### A worked search: matching a target elastic constant C11 among crystals of space group R3

We want to find, among 8 crystals of space group R3, a crystal with an elastic constant C11 of 314 GPa, allowing 8 GPa either way. The elastic constant C11 is calculated for one candidate after another with MACE-MPA-0 in MACE. Here is the mean nearest-neighbour distance for each candidate, as found in earlier calculations.

```
candidate,mean nearest-neighbour distance (Å)
AlGa3S6,2.400
Lu4Y2O9,2.224
TiCd2SnO6,2.043
Fe4Si3Ge,2.289
NbAlCd2S6,2.421
Ti2GaCuSe6,2.502
Y3AlO6,2.054
Lu2AlGaO6,2.007
```

A useful pattern from earlier results: among crystals of space group R3, a larger mean nearest-neighbour distance mostly comes with a lower elastic constant C11. We will use this as a guide.

The first candidate is TiCd2SnO6, and its elastic constant C11 comes out as 246 GPa. Too low. The next candidate should have a smaller mean nearest-neighbour distance, so we take Lu2AlGaO6, at 2.007 Å, and get 312 GPa. We are now close enough to the target of 314 GPa, and this crystal is the one we wanted.